Calculations with r2SCAN (VASP) are used to find the pressure that brings the volume per atom of Ta2S5 (Cmmm) to 23.44 Å³, within 0.08 Å³. Calculations are available only at the following settings: 0, 1.5, 3 and 4.5 GPa.

Starting at 0 GPa, the calculation returns 24.61 Å³. It is known that pressure lowers the volume per atom. As the value so far is too high, the search moves to 3 GPa, which gives 23.65 Å³.

Proceeding in the same direction to 4.5 GPa gives 23.26 Å³. No available setting reproduces 23.44 Å³ within the tolerance. The results for 3 GPa and 4.5 GPa, which are neighbours, lie on either side of it. Of the two, 4.5 GPa is closer, at 23.26 Å³. A linear estimate between them gives about 3.8 GPa.